At which share of Au replaced by Ag does the bulk modulus of Au8Sn (I4/mmm) come to 122.8 GPa, within 2.0 GPa? We run r2SCAN calculations in the unnamed plane-wave code to find out. At present the workflow accepts just the settings 0, 25, 50, 87.5 and 100 %.

Our first run uses 0 % and returns 135.3 GPa. At the outermost setting the first run gives a value that is too high. The remaining candidates all lie on one side, and the next run, with 50 %, gives 113.8 GPa. A linear estimate from the last two runs puts the target near 29 %. We run the nearest available setting, 25 %, and get 123.4 GPa. This lies within the tolerance, and the search closes after three runs.